Which of 9 crystals of three elements has an effective hole mass of 4.22 mₑ, within 0.07 mₑ? To answer this, we calculate the effective hole mass of one candidate after another with rev-vdW-DF2 in VASP. The geometries were not optimized anew: they had been relaxed beforehand with PBE.

We begin from the values of band gap found in earlier calculations, which are given for each candidate in the table.

| candidate | structure | band gap (eV) |
|---|---|---|
| Al5GaN6 | Cm | 3.60 |
| YAlN2 | C2/m | 1.94 |
| ZnSiN2 | R-3m | 2.12 |
| SiCO4 | Cc | 5.62 |
| MgGeO3 | C2/c | 2.38 |
| Al5As4P | R3m | 1.41 |
| CsAu3S2 | P-3m1 | 2.28 |
| Zr3GeO8 | P2/m | 2.25 |
| Zr3HfS8 | I-42m | 0.95 |

Since earlier results for crystals of three elements show that a larger band gap mostly accompanies a larger effective hole mass, we let the band gap guide the choice.

We begin with Al5GaN6, for which the calculation gives 0.72 mₑ.

As the result is too low, we proceed to SiCO4, whose band gap of 5.62 eV is larger. The calculation gives 4.18 mₑ.

This meets the requirement, and the search is complete after two runs.